Screening crystals that contain tantalum by density

Among 12 crystals that contain tantalum, one with a density of 4.5 g/cm³ is sought, within 0.2 g/cm³. The density comes from PBEsol runs in VASP 6.6.1, one candidate after the other. The mean atomic mass of each candidate is already known:

| candidate | structure | mean atomic mass (u) |
|---|---|---|
| Ta3Ni2Si | Fd-3m | 115 |
| TaVBe2B2 | P-6m2 | 45 |
| Sr2ScTaO6 | R-3 | 50 |
| Ta2Cr2CN3 | C2/m | 65 |
| Ta2NbP3 | P-6 | 91 |
| TaNbP2O10 | Pm | 35 |
| TaCrN2 | P-6 | 65 |
| SrTaPbBiO6 | Cm | 78 |
| TaSnC2 | P-4m2 | 81 |
| TaV3P4 | Cm | 57 |
| Ba3CaTa2O9 | P-3m1 | 64 |
| TaSi2C3 | Cm | 46 |

The choice is guided by earlier results for crystals that contain tantalum: where the mean atomic mass is higher, the density is mostly higher as well. First: Ta2NbP3. Result: 8.6 g/cm³. The result exceeds the target, so a crystal with a lower mean atomic mass follows. TaV3P4, with 57 u, gives 7.0 g/cm³. That is too high, so the next candidate has a lower mean atomic mass: TaNbP2O10, at 35 u. It gives 4.4 g/cm³. TaNbP2O10 meets the target with 4.4 g/cm³, after three runs.